## A screen of platinum-doped crystals for a target substitution energy

Among 8 platinum-doped crystals, we look for one with a substitution energy of 10.3 eV, within 0.1 eV, calculating the substitution energy with HSE06 in the unnamed plane-wave code for one candidate at a time.

Earlier calculations give the distance to the site's neighbours for every candidate, as summarised in the following table.

```
candidate  crystal structure                      defect  mean distance to neighbours (Å)
IrSn2               fluorite  Pt-doped, cell of 24 atoms                           2.7837
Pd2Si                  P-62m  Pt-doped, cell of 27 atoms                           2.4125
ZrO2                P4_2/nmc  Pt-doped, cell of 48 atoms                           1.9958
TiSi                    Pnma  Pt-doped, cell of 32 atoms                           2.6031
IrGe4                 P3_121  Pt-doped, cell of 30 atoms                           2.5987
CuSn               NiAs type  Pt-doped, cell of 32 atoms                           2.6946
AuSn               NiAs type  Pt-doped, cell of 32 atoms                           2.7865
Nb3Au2                I4/mmm  Pt-doped, cell of 25 atoms                           3.0125
```

Earlier work on platinum-doped crystals shows that their distance to the site's neighbours and substitution energy mostly move in opposite directions: a larger distance to the site's neighbours tends to mean a lower substitution energy. This informs our choice. The search starts with Pt-doped Pd2Si, which gives -0.1 eV. Being below the target, this calls for a candidate with a smaller distance to the site's neighbours. Pt-doped ZrO2, at 1.9958 Å, gives 10.3 eV. That result lies within the tolerance, which makes this crystal the one sought. The search took two runs in total.